# Locating a target density for B2SbAs (R3m) by scanning the strain along [0001] under uniaxial stress

This work finds, by PBEsol calculations with GPAW 26.7.0, the strain along [0001] under uniaxial stress for which the density of B2SbAs (R3m) equals 5.847 g/cm³ to within 0.009 g/cm³. Within this study, simulations are restricted to -2, -1, 0, +1 and +2 %.

We start at -1 % and obtain 5.825 g/cm³. The value so far is too low. Since stretching a crystal usually lowers its density, the next run uses -2 % and gives 5.868 g/cm³. No setting meets the tolerance. The target of 5.847 g/cm³ lies between the results for the neighbouring settings -2 % and -1 %, yet neither is close enough. The closest is -2 %, with 5.868 g/cm³. A straight line between the two results reaches the target at about -1.5 %.